The task is to find, among 11 crystals of four elements, one with a volume per atom within 0.60 Å³ of 27.13 Å³. Each candidate requires a separate PBE calculation in the unnamed code. Values of mean atomic mass, already known for all candidates, are as follows.

| candidate | mean atomic mass (u) |
|---|---|
| Ti4Mn2BeOs (P4/mmm) | 62.6 |
| ScPb2SbO6 (P4/mmm) | 67.7 |
| AlIn5Sb4N2 (Pm) | 93.0 |
| ZrHfSi2S2 (P4mm) | 65.0 |
| Al2Ga2Sb3As (R3m) | 79.2 |
| Lu2Sc6CN (Fm-3m) | 64.6 |
| HfAl2PbO6 (P4/mmm) | 53.6 |
| LiInAg6O4 (R-3m) | 69.4 |
| Al2GaAsN2 (Imm2) | 37.8 |
| KIn2AgTe4 (I-4) | 110.9 |
| KLaHf2O6 (C2/m) | 63.1 |

For crystals of four elements, earlier results indicate that the volume per atom is mostly larger where the mean atomic mass is higher. The search uses this as a guide.

1. HfAl2PbO6 is calculated first. Its volume per atom is 10.43 Å³.
2. The value is below the target, which calls for a higher mean atomic mass. AlIn5Sb4N2, at 93.0 u, gives 27.18 Å³.

The target of 27.13 Å³ is met by AlIn5Sb4N2, at 27.18 Å³, after two runs.